The biaxial strain in the (0001) plane that brings the band gap of La2ZnP2Te (P-6m2) to 2.651 eV ± 0.007 eV is sought, using PBE0@PBE in GPAW 26.7.0. All structures had been relaxed with PBE before these calculations. The answer must come from runs at -0.75, 0, +0.75 and +1.5 %, since these are the only settings that can be computed.

A first calculation at 0 % yields 2.596 eV.

The first value was too low. A run at −0.75 %, made to find the direction, gives 2.553 eV.

A straight line through the last two runs reaches the target near +0.96 %. The nearest available setting, +0.75 %, gives 2.635 eV.

The trend is correct but the target is not reached. At +1.5 %: 2.671 eV.

Look at +0.75 % and +1.5 %. No other setting lies between them. The target of 2.651 eV falls between their results. But both results miss the tolerance. So the search ends with +0.75 % as the closest, at 2.635 eV. Drawing a straight line between the two results gives about +1.08 %.

The table gives every run from the preceding steps, ordered as they were performed.

```
strain (%)  band gap (eV)
0                   2.596
−0.75               2.553
0.75                2.635
1.5                 2.671
```